The aim is to find the share of Hg replaced by Zn at which the lattice parameter c of Cd4Hg2Se5S (Cm) reaches 10.271 Å, within 0.010 Å. This is determined by calculations with PBE in the unnamed plane-wave code. The setting can take only the values 0, 25, 50, 75 and 100 %, and no others are available for calculation.

The initial run is made at 100 % and gives 10.109 Å. The value from the first run was too low, and that run already used an extreme setting. So the search can only go one way. 50 % comes next and gives 10.238 Å.

The direction was correct, though the step was too small. At 25 %, further along, the result is 10.307 Å. No setting was found. The results for 25 % and 50 % enclose the target of 10.271 Å without either lying within the tolerance. A straight line between them meets the target at about 38 %. Of the two, 50 % gives the nearer value, 10.238 Å.